# Screening crystals that contain calcium for a target minimum direct gap

Which of 14 crystals that contain calcium has a minimum direct gap of 5.5 eV? A deviation of up to 0.2 eV is accepted. The minimum direct gap is computed with PBEsol in the unnamed plane-wave code, for one crystal after another. Earlier calculations give the formation energy for every candidate. They are listed below.

| candidate | structure | formation energy (eV/atom) |
|---|---|---|
| Ca3BN3 | P4/mmm | -1.1562 |
| Ca2SnO4 | P2_1/c | -2.4074 |
| SrCaTiPbO6 | I-4 | -2.4648 |
| Ca3Ta2O8 | R-3m | -2.9769 |
| Ca2PbF6 | P-3m1 | -3.3984 |
| CaMg2ZnCd2Se6 | Cm | -0.9677 |
| CaLa2S4 | I-42d | -2.2514 |
| CaSc2ZrO6 | P4/mmm | -2.8992 |
| CaZrS3 | Pnma | -1.8207 |
| CaV2O6 | C2/m | -2.6565 |
| SrCaZn4P4 | C2/m | -0.7100 |
| CaPtO3 | Cmcm | -1.6801 |
| CaF2 | fluorite | -3.9563 |
| BaCaTi2O6 | P4mm | -3.2041 |

Earlier results for crystals that contain calcium show that those with a higher formation energy mostly have a smaller minimum direct gap. This guides the choice of candidates.

The search starts with CaV2O6. The result is 2.9 eV.

This result is too low. The next candidate therefore has a lower formation energy. It is CaF2, with a formation energy of -3.9563 eV/atom. Its result is 7.5 eV.

The linear estimate through the last two points is a formation energy of about -3.3912 eV/atom. No remaining candidate matches it exactly. Ca2PbF6 is nearest, at -3.3984 eV/atom, and gives 4.9 eV.

No crystal meeting the target of 5.5 eV was found. The search rule and the computed results narrow the formation energy to the range from -3.9563 eV/atom to -3.3984 eV/atom. None of the candidates not yet computed lies within that range. The closest computed value was 4.9 eV, for Ca2PbF6.